The question was at which biaxial strain in the (0001) plane the density of states near the Fermi level of NbMoCN (P3m1) reached 0.330 states/eV per atom, within 0.007 states/eV per atom. I answered it with calculations using AM05 in Quantum ESPRESSO 7.5. I was limited to runs at -2.4, -1.2, 0, +1.2 and +2.4 %, so no intermediate settings were tried.

My first run was at 0 %. It gave 0.292 states/eV per atom. Too low, and one point was not enough to know the direction. A second run at +2.4 % gave 0.378 states/eV per atom.

A linear estimate from the previous two points gave about +1.1 %. I ran the nearest available setting, +1.2 %, which gave 0.332 states/eV per atom. With that run inside the tolerance, the search was complete after three runs.